Selection of crystals of space group I-4m2 that contain tellurium by density

This memo describes a search among 8 crystals of space group I-4m2 that contain tellurium for one with a density of 6.7 g/cm³, within 0.1 g/cm³. Candidates are calculated one by one with vdW-DF-C09 in SIESTA 5.4.2. Known values of the mean atomic mass for the candidates are as follows.

| candidate | mean atomic mass (u) |
|---|---|
| PbBiSbTe4 | 149.8 |
| Mg3TeSe2 | 59.7 |
| MgZn2Te3 | 89.6 |
| Zn2HgTe3 | 119.0 |
| Zn3Te2Se | 88.4 |
| Cd3TeSe2 | 103.8 |
| Zn2CdTe3 | 104.3 |
| Zn3TeSe2 | 80.3 |

Previous results for crystals of space group I-4m2 that contain tellurium suggest that a higher mean atomic mass is mostly accompanied by a higher density. The next candidate is chosen on this basis.

The initial candidate is Mg3TeSe2, which gives 3.4 g/cm³. With the result too low, a candidate with a higher mean atomic mass is selected, namely PbBiSbTe4 at 149.8 u. It yields 7.0 g/cm³. With the result too high, a candidate with a lower mean atomic mass is selected, namely Zn2HgTe3 at 119.0 u. It yields 6.3 g/cm³. The search is closed without a match. Based on the results obtained and the rule used to guide the search, the desired crystal should have a mean atomic mass between 119.0 u and 149.8 u, but none of the remaining candidates falls in that range. The closest result was that of PbBiSbTe4, at 7.0 g/cm³.